# The band gap of crystals that contain arsenic and the search for a given value

Using WC in SIESTA, I calculated the band gap for one candidate at a time, to find which of 11 crystals that contain arsenic reaches 0.687 eV within 0.050 eV. The table below lists the mean atomic mass of each candidate, which was known beforehand:

```
candidate	mean atomic mass (u)
Zn2AsI (R3m)	83.15
Ga6AsP5 (C222)	54.01
In4Sb3As (P-4m2)	112.44
AlAs (rock salt)	50.95
Ga5Sb4As (R3m)	91.06
Na3As (P6_3/mmc)	35.97
Al5As4P (Imm2)	46.56
MgSnAs2 (I-42d)	73.21
MgHgSn2As4 (I-4)	95.25
Al4GaAsP4 (R3m)	37.65
Al3Ga2InAs5P (Cm)	61.73
```

Among crystals that contain arsenic, a higher mean atomic mass has mostly gone together with a smaller band gap in earlier results, and this guided the search.

The first candidate was Al5As4P, for which the band gap came out as 1.354 eV. To bring the value down, the next crystal needed a higher mean atomic mass. I took MgSnAs2, with 73.21 u, and the result was 0.413 eV. The last two results, taken on a straight line, point to a mean atomic mass of about 65.45 u. With 61.73 u, Al3Ga2InAs5P comes nearest of the remaining candidates, and its result was 0.953 eV. I regret that the search ended without finding a crystal that meets the requirement. By the rule that guided it and by the results obtained, the mean atomic mass of the wanted crystal should fall between 61.73 u and 73.21 u. No untried candidate lies in that interval. Of all the crystals computed, Al3Ga2InAs5P came closest, with 0.953 eV.